The search covers 11 crystals that contain beryllium and seeks a minimum direct gap of 2.315 eV, within 0.300 eV. The minimum direct gap of each candidate is calculated separately with r2SCAN in VASP 6.6.1. The structures were taken from an earlier relaxation with PBEsol. The candidates and their known mean atomic mass are listed in the table below.

| candidate | structure | mean atomic mass (u) |
|---|---|---|
| BaBeTe2 | P3m1 | 100.4 |
| ZnBeS2 | P-6m2 | 34.6 |
| Zn2Be3Cd2S7 | R3m | 43.4 |
| BaBeSe2 | P3m1 | 76.1 |
| BeSe | zinc blende | 44.0 |
| BeO | wurtzite | 12.5 |
| Zn3Be2SeS4 | R3m | 42.1 |
| ZnBeTeSe | P3m1 | 70.2 |
| Be3Cd3SeS5 | P3m1 | 50.3 |
| BeF2 | P3_121 | 15.7 |
| MgZn2BeS4 | R3m | 36.5 |

Among crystals that contain beryllium, a higher mean atomic mass mostly goes with a smaller value of minimum direct gap, according to earlier results. The search makes use of this.

Starting with BaBeSe2, the minimum direct gap is found to be 1.975 eV. The result lies below the target. The search therefore moves to Be3Cd3SeS5, whose mean atomic mass is lower at 50.3 u, and obtains 2.186 eV. This crystal fulfils the condition, which concludes the search.